**Steering LuYO3 (P3m1) towards a target maximum zone-centre phonon frequency without LO shift through the biaxial strain in the (0001) plane**

Calculations with PBE, run in VASP, are used to find the biaxial strain in the (0001) plane that brings the maximum zone-centre phonon frequency without LO shift of LuYO3 (P3m1) to 495.11 cm⁻¹, allowing 0.40 cm⁻¹ either way. The choice is limited, as the calculations can be carried out only at 0, +1.2, +2.4 and +3.6 %.

Starting at 0 %, we obtain 502.25 cm⁻¹.

The search began at an extreme setting, and the result came out too high. That leaves settings on one side only. Trying +1.2 % next gives 495.02 cm⁻¹.

The result is within the tolerance, so the search finishes after two runs.

Between the runs, an interpolation puts exactly 495.11 cm⁻¹ at about +1.19 %.